Looking among 13 crystals of space group Pmm2 for a volume per atom of 31.6 Å³ within 0.7 Å³. Volume per atom is calculated for one candidate at a time, with RPBE in SIESTA 5.4.2.

Known mean atomic mass of the candidates:

| candidate | mean atomic mass (u) |
|---|---|
| KHf2BiO6 | 70.11 |
| AlInSbP | 73.63 |
| Ti3VSi8 | 34.94 |
| GaInSbAs | 95.31 |
| TaNbAsP | 94.94 |
| AlInSbAs | 84.62 |
| NbMoN2 | 54.22 |
| Ta2Nb2TeC2S | 91.42 |
| Ti3TaSi8 | 45.77 |
| Sr2ZrTiO6 | 41.03 |
| InAlSb2 | 96.33 |
| TiVCu2 | 56.48 |
| AlInSbN | 69.39 |

For crystals of space group Pmm2, earlier results link a higher mean atomic mass mostly to a larger volume per atom, which guides the next choice. Beginning with TiVCu2, the result is 14.0 Å³. That is too low, so the next candidate has a higher mean atomic mass: GaInSbAs, with 95.31 u. It gives 31.4 Å³. This crystal meets the target of 31.6 Å³ within tolerance. Search ends.